Search over biaxial strain in the (0001) plane for the density of SiGe3 (P3m1)

The aim was a density of 4.61 g/cm³ for SiGe3 (P3m1), with a tolerance of 0.02 g/cm³, reached by varying the biaxial strain in the (0001) plane. All runs were done in VASP at the PBE level. Runs were available for -4.5, -3, -1.5 and 0 %, and only for these.

The run at 0 % came first and yielded 4.48 g/cm³. The value so far was too low. Because stretching a crystal usually lowers its density, the next run used -1.5 %, which gave 4.60 g/cm³. The result lay within the tolerance of the target, so no further runs were made.